### Target band gap across crystals of space group C2

Which of 15 crystals of space group C2 has a band gap of 7.04 eV, within 0.10 eV? The band gap is calculated with PBEsol in ABINIT 10.8.3, one candidate at a time. For each candidate, the volume per atom from earlier calculations is as follows:

\begin{tabular}{lr}
\hline
candidate & volume per atom (Å³) \\
\hline
K2GePbO4 & 17.535 \\
Si2GeSnO8 & 15.356 \\
Na3LiAl4O8 & 12.110 \\
TaNb3Sb4 & 20.722 \\
NaLi3Al4O8 & 11.030 \\
Ge3SnO8 & 15.315 \\
HfSi2O6 & 15.471 \\
SiC2O6 & 8.546 \\
Si2CO6 & 10.302 \\
TiSi2O6 & 14.684 \\
ZrSi2O6 & 15.634 \\
Hf2SnO6 & 23.123 \\
Ti2SnO6 & 18.782 \\
Si3SnO8 & 15.599 \\
KLiTa2O6 & 13.679 \\
\hline
\end{tabular}

In earlier results for crystals of space group C2, those with a larger volume per atom mostly have a smaller band gap. The choice of candidate follows this trend. Candidate one is Si2CO6, at 6.24 eV. This is too low, so the next candidate has a smaller volume per atom: SiC2O6, at 8.546 Å³. It gives 7.08 eV. That matches the target of 7.04 eV, so this is the crystal sought. The search ends after two runs.